Mean nearest-neighbour distance of K2InTl (F-43m) as a function of strain along [110] under uniaxial stress

We determine, with PBE in SIESTA, the strain along [110] under uniaxial stress at which K2InTl (F-43m) attains a mean nearest-neighbour distance of 3.5103 Å to within 0.0030 Å. The accessible settings are restricted to -2.4, -1.6, -0.8 and 0 %.

We begin at 0 % and obtain 3.5511 Å. With the value too high, the next step follows from physics: stretching a crystal usually moves its atoms apart. Hence -0.8 %, giving 3.5292 Å. A straight line through the last two runs reaches the target at about -1.49 %. The nearest available setting, -1.6 %, gives 3.5086 Å. This meets the target: -1.6 % gives 3.5086 Å, after three runs in total.